This section follows a search for the biaxial strain in the (0001) plane that gives GaS (R-3m) a band gap of 0.92 eV, within 0.04 eV, the band gap being calculated with PBE+D3(BJ) in the unnamed plane-wave code. At our disposal are runs at the settings -2.4, -1.2, 0, +1.2 and +2.4 % and at no others, and it is within this set that the answer has to be found.

We begin at -2.4 %, where the calculation gives 1.70 eV. The search began at an end of the available settings, where the result proved too high. With every remaining option on the opposite side, the natural next step was 0 %, and it produced 1.49 eV. Since the last step moved towards the target without reaching it, the setting is carried on to +2.4 %, which yields 0.92 eV. This lies within the tolerance, and the search ends here.